Search over pressure for a target lattice parameter c in GaAuTeS (R3m)

Calculations with PBE+D3(BJ) in VASP were used to determine at which pressure the lattice parameter c of GaAuTeS (R3m) comes to 19.986 Å, within 0.010 Å. Runs are available at 0, 0.5, 1 and 1.5 GPa and at no other settings, which means the setting in question can only be one of these.

A first calculation at 0 GPa yields 20.070 Å. It is known that pressure usually shortens the lattice parameters. With the current value too high, this pointed the search toward 0.5 GPa, and the run there gave 19.982 Å.

This lies within the tolerance, so the search ends here after two runs. Between the runs, a value of exactly 19.986 Å would correspond to about 0.477 GPa.